To identify a crystal with a minimum direct gap of 2.020 eV (tolerance 0.100 eV) among 11 crystals of space group Cmmm, rev-vdW-DF2 calculations were run in CP2K 2026.2 for one candidate at a time.

For each candidate, the volume per atom was already available from earlier calculations and is listed here.

```
candidate    volume per atom (Å³)
CaBrCl                     30.647
Hf3GeO8                    11.709
ZrHfO4                     12.622
Ti3GeO8                    10.352
HfSiO4                     10.168
Rb2Ca2BrCl5                31.701
GeSn3O8                    11.962
SnBrCl                     35.099
K2Ca2BrCl5                 31.544
Na6BrCl5                   23.201
Cs2Ca2BrCl5                32.399
```

For crystals of space group Cmmm, previous results indicated that a larger volume per atom was mostly accompanied by a larger minimum direct gap. This trend was used to choose the next candidate. The initial candidate, Hf3GeO8, gave a minimum direct gap of 2.350 eV. As the last result was too high, the search moved to a smaller volume per atom and took HfSiO4 (10.168 Å³), giving 2.017 eV. With this result, the crystal that was looked for had been found.